## Identification of a crystal with a prescribed effective hole mass among crystals that contain scandium

To identify which of 14 crystals that contain scandium reaches an effective hole mass of 1.438 mₑ within 0.060 mₑ, the effective hole mass is calculated candidate by candidate with r2SCAN+rVV10 as implemented in the unnamed plane-wave code.

Earlier calculations provide the band gap for each candidate, as summarized below.

```
candidate   structure  band gap (eV)
YSc2N3          P-3m1          0.322
YSc3AlN5          R3m          0.447
Y2ScAlO6        P-6m2          3.615
ScCl3             R-3          4.090
La3ScO6            Cm          3.954
Sc4GaN5          Immm          0.789
ScTaO4           Pnc2          4.138
ScGe2SbTe5       P3m1          0.403
ScPbPCl2        P-6m2          1.133
MgSc2Se4         R-3m          1.730
SrSc2HfO6        Imm2          4.407
Sc4BN5           C2/m          0.509
Sc2Ge2Te5       P-3m1          0.774
La2ScFeO6         R-3          1.478
```

In earlier results for crystals that contain scandium, crystals with a larger band gap were mostly found to have a larger effective hole mass, and this was taken into account in choosing the next candidate.

The first candidate is ScGe2SbTe5, for which an effective hole mass of 0.113 mₑ is obtained. The result lies below the target. Accordingly, La3ScO6, whose band gap of 3.954 eV is larger, is calculated next and gives 1.930 mₑ. The result lies above the target. Accordingly, Y2ScAlO6, whose band gap of 3.615 eV is smaller, is calculated next and gives 1.466 mₑ. The target of 1.438 mₑ is reached within the tolerance, and the search was completed after three runs with this crystal.